Using PBEsol in CP2K, we search for the share of S replaced by Te at which the lattice parameter a of WMoS4 (single layer) equals 3.437 Å to within 0.020 Å. Here the choice is limited: a run can be performed at 0, 25, 50, 75 and 100 %, and at no other setting.

We begin at 100 %, where the calculation yields 3.542 Å. A value that is too high at an end of the range tells us which way to go, since settings exist on one side only. The next step is 75 %, and this run gives 3.436 Å. That falls within the tolerance, so no further runs are needed, and the search is complete after two runs.